**Identification of a crystal with a given ionisation energy among films that contain sulfur**

The aim was to identify, among 12 films that contain sulfur, a crystal whose ionisation energy equals 4.855 eV to within 0.060 eV. Calculations at the r2SCAN+D3(BJ)-ATM level were run with the unnamed code for one candidate at a time.

For each candidate, the band gap was determined in earlier calculations. These values are listed in the following table.

| candidate | crystal structure | film | band gap (eV) |
|---|---|---|---|
| ZrSO(101) | P4/nmm | 9.3 Å | 1.63 |
| Na2Nb2SO5(10-11) | – | 9 Å, S at the surface | 3.17 |
| CsCSN(100) | Pnma | 12.3 Å | 4.88 |
| Zr5Si5S4O16(001) | – | 13 Å, S at the surface | 1.68 |
| Cu2GeS3(010) | Cc | 11.3 Å | 0.74 |
| Mg2ZnCd2S5(100) | Imm2 | 4.0 Å | 2.99 |
| ZnAlPS(11-20) | R3m | 17.2 Å | 2.23 |
| In4CdSb4S(11-20) | R3m | 4.5 Å | 1.46 |
| AgSbS(100) | Pnma | 12.3 Å | 0.46 |
| Sr3Ca3Ti6S4O14(100) | – | 8 Å, S at the surface | 1.63 |
| ZnHg2Te2S(010) | – | 13 Å, S at the surface | 0.54 |
| ZnHg2TeS2(100) | Imm2 | 8.6 Å | 1.48 |

Since, for films that contain sulfur, a larger band gap has mostly been accompanied by a higher ionisation energy in earlier results, candidates are chosen with this in view.

The first candidate was Zr5Si5S4O16(001), for which an ionisation energy of 6.215 eV was obtained. Since the last result was too high, a candidate with a smaller band gap was taken. For AgSbS(100) (0.46 eV), 4.819 eV was obtained. This crystal is therefore the one that was sought, and the search is ended.